**A search for formation energy among crystals of space group P-4m2**

Which of 12 crystals of space group P-4m2 has a formation energy of −0.377 eV/atom, within 0.050 eV/atom? The formation energy is calculated with r2SCAN+D3(BJ) in VASP 6.6.1, one candidate at a time. The table below shows each candidate's mean nearest-neighbour distance, as found in earlier calculations.

```
candidate   mean nearest-neighbour distance (Å)
MgZnCl4                                  2.3070
Cd2SeO                                   2.3808
ZnHgSe2                                  2.5061
Ga2SbAs                                  2.5167
InBP2                                    2.1704
AlInP2                                   2.4139
Al3GaSb2P2                               2.4798
Zn2SeO                                   2.1681
In2SbAs                                  2.7008
MgAu2F12                                 1.9464
CdCl2                                    2.4858
Al2SbAs                                  2.5246
```

For crystals of space group P-4m2, earlier data suggest the mean nearest-neighbour distance and the formation energy mostly rise together: a larger mean nearest-neighbour distance usually means a higher formation energy. This steers the search.

We start with AlInP2. Its formation energy comes out at −0.530 eV/atom. That is too low, so a crystal with a larger mean nearest-neighbour distance is next: Al3GaSb2P2, whose mean nearest-neighbour distance is 2.4798 Å. It gives −0.398 eV/atom. This is the crystal we were looking for, found after two runs.